### Target maximum zone-centre phonon frequency without LO shift of SnSiO4 (Cmmm) and the corresponding biaxial strain in the (010) plane

We require the biaxial strain in the (010) plane that brings the maximum zone-centre phonon frequency without LO shift of SnSiO4 (Cmmm) to 824.95 cm⁻¹ (tolerance 3.00 cm⁻¹). Runs were made with VASP at the PBEsol level. Calculations can only be run at the following settings: -1.2, 0, +1.2 and +2.4 %.

A first calculation at +2.4 % yields 788.82 cm⁻¹.

Starting from an extreme setting produced a value that is too low, so every remaining candidate lies on the opposite side. Running +1.2 % next yields 804.25 cm⁻¹.

A straight line through the last two runs reaches the target at about -0.4 %. The nearest available setting is 0 %, which gives 826.28 cm⁻¹.

That lies within tolerance, and no further runs are needed.